## Static permittivity of LiAlO2 (R-3m) as a function of pressure

The question addressed here is at which pressure the static permittivity of LiAlO2 (R-3m) comes to 11.07 within 0.10. Calculations with PBE in Quantum ESPRESSO 7.5 provide the answer. Calculations are available only at the settings 0, 3, 6 and 12 GPa.

The opening run is made at 3 GPa and gives 11.87.

To learn which way to move from a value above the target, a second calculation is carried out at 12 GPa. It gives 10.07.

By a linear estimate through the last two points, the target lies at about 7.0 GPa. The next run therefore uses 6 GPa and gives 11.14.

With the result inside the tolerance, the search is complete after three runs.